Locating the biaxial strain in the (010) plane at which PtMo (Pmma) attains a given density

This section reports on a search for the biaxial strain in the (010) plane at which PtMo (Pmma) attains a density of 16.16 g/cm³, with a tolerance of 0.02 g/cm³. All runs use r2SCAN in the unnamed code. Only the settings -2.4, -1.6, -0.8 and 0 % are open to calculation in the present work.

The initial run was made at 0 % and produced 15.97 g/cm³. Because stretching a crystal usually lowers its density, a value that is too low indicates which side of the range to pursue. The run at −1.6 % was chosen on that basis and yields 16.31 g/cm³. A linear estimate from the last two results places the target at about −0.89 %. The run was made at −0.8 %, the closest setting available, and yielded 16.15 g/cm³. The result is within the tolerance, so no further runs are required.